Which of 11 crystals that contain aluminium has an effective electron mass of 0.29 mₑ, within 0.01 mₑ? The effective electron mass is calculated for one candidate at a time, with HISS in the unnamed plane-wave code. The minimum direct gap of each candidate is known from earlier calculations. The table below lists them.

```
candidate	structure	minimum direct gap (eV)
Al2Au2SeS3	C2	2.9
Mg2AlAgSe4	I-42m	3.4
ZnAlCuSe3	Cm	2.3
Li2Al2SeS3	C2	4.7
Li3AlGa2O6	P-31m	8.1
Zn2AlAgTe4	I-42m	2.4
Al6SbAs4P	P3m1	1.7
Al2Ga4P3N3	P3m1	0.6
Al2GaIn2P5	R3m	2.4
Zn2AlAuTe4	I-42m	2.1
Al2Cu2SeS3	C2	3.5
```

The search relies on earlier results for crystals that contain aluminium. In these, the effective electron mass is mostly larger where the minimum direct gap is larger.

Starting candidate: Li2Al2SeS3, with 0.40 mₑ.

Too high. So the next pick has a smaller minimum direct gap. Al2Au2SeS3, with 2.9 eV, gives 0.29 mₑ.

This is the crystal that was looked for. The search ends here.